I ask at which biaxial strain in the (0001) plane the Fermi velocity of ZrMoN2 (P-3m1) reaches 3.299 ×10⁵ m/s, within 0.010 ×10⁵ m/s, and answer it with PBE calculations in CP2K 2026.2. Before these calculations I relaxed the crystal structures with a different method, PBEsol. Calculations can be done at 0, +0.5, +1 and +1.5 % and at no other settings.

The first run, at +0.5 %, gives 3.433 ×10⁵ m/s. This lies too high, but from one point I cannot tell which way the setting should move. A second run at +1 % gives 3.366 ×10⁵ m/s. Drawing a straight line through the two latest results, I expect the target at roughly +1.50 %. The nearest setting I can use is +1.5 %. It gives 3.295 ×10⁵ m/s. This is within the tolerance, so I stop here.